To find the strain along [111] under uniaxial stress at which YSn3 (Cu3Au type) has a density of 7.423 g/cm³ (within 0.005 g/cm³), I ran PBEsol calculations in the unnamed plane-wave code. We can run the calculations at -3.6, -2.4, -1.2 and 0 % and at no other setting.

The first run, at −3.6 %, gives 7.461 g/cm³. So far the value is too high. The next setting follows from the fact that stretching a crystal usually lowers its density, which points to −1.2 %. Its result is 7.407 g/cm³. Linearly, the last two runs point to about −1.9 %. The nearest setting is −2.4 %, and the calculation there gives 7.434 g/cm³. No available setting hits 7.423 g/cm³ within the tolerance. The target falls between −2.4 % and −1.2 %, and of these −2.4 % comes closest with 7.434 g/cm³. Linear interpolation between them puts the target at roughly −1.9 %.

The runs from the description above, listed in the order they were done:

```
strain (%)  density (g/cm³)
−3.6                  7.461
−1.2                  7.407
−2.4                  7.434
```